## Finding the strain along [001] under uniaxial stress that gives FeS2 (Pnnm) a chosen band gap

We want to know at which strain along [001] under uniaxial stress the band gap of FeS2 (Pnnm) reaches 0.964 eV, within 0.007 eV. We answer this with PBE calculations in GPAW. The structures were not relaxed with the method used for these calculations. They come from an earlier relaxation with LDA. Runs are available at -1.6, -0.8, 0, +0.8 and +1.6 % and at no other settings.

At 0 %, the starting point, the calculation yields 1.014 eV. Since the result is above the target and one run gives no direction, we add a run at −1.6 %, which yields 0.920 eV.

Drawing a straight line through the last two points puts the target near −0.85 %. We run the closest available setting, −0.8 %, and obtain 0.968 eV. With this result inside the tolerance, we stop after three runs.